Finding the biaxial strain in the (001) plane at which ZrHfO4 (Pc) reaches a target minimum direct gap

The question here is at which biaxial strain in the (001) plane the minimum direct gap of ZrHfO4 (Pc) reaches 3.896 eV, within 0.040 eV. Calculations with PBEsol in VASP are used to answer it. Only the settings -4.5, -3, -1.5 and 0 % were available for the runs.

With 0 % as the first setting, the result is 4.220 eV. A value that is too high at an end of the range leaves just one direction to go. So the search moves to -3 %. This run gives 4.002 eV. A straight line through the last two runs reaches the target at about -4.5 %. The nearest available setting is -4.5 %, and it gives 3.810 eV. Neither of the adjacent settings -4.5 % and -3 % meets the tolerance, although the target of 3.896 eV lies between their results. The closest result belongs to -4.5 %, with 3.810 eV. A linear estimate between the two puts the crossing at roughly -3.8 %.